The question here concerns Hf2Cu (I4/mmm): what strain along [001] under uniaxial stress brings its density to 12.87 g/cm³, give or take 0.01 g/cm³? Calculations with PBEsol, carried out in VASP, provide the answer. In answering it, we can draw only on calculations at -1.2, 0, +1.2 and +2.4 %, the settings at which runs are possible.

Starting at 0 %, we obtain 12.92 g/cm³. The result up to this point is too high. It is known that stretching a crystal usually lowers its density, so the setting has to be shifted accordingly, and with +2.4 % the calculation gives 12.82 g/cm³. The linear estimate based on the two most recent runs is about +1.2 %. Since +1.2 % is the nearest setting available, we calculate there and find 12.87 g/cm³. The result is close enough to the target value of 12.87 g/cm³ to fall within the tolerance, and the search is complete after three runs.

The runs described above are gathered in the table that follows, arranged in the order in which they were performed.

\begin{tabular}{lr}
\hline
strain (\%) & density (g/cm³) \\
\hline
0 & 12.92 \\
2.4 & 12.82 \\
1.2 & 12.87 \\
\hline
\end{tabular}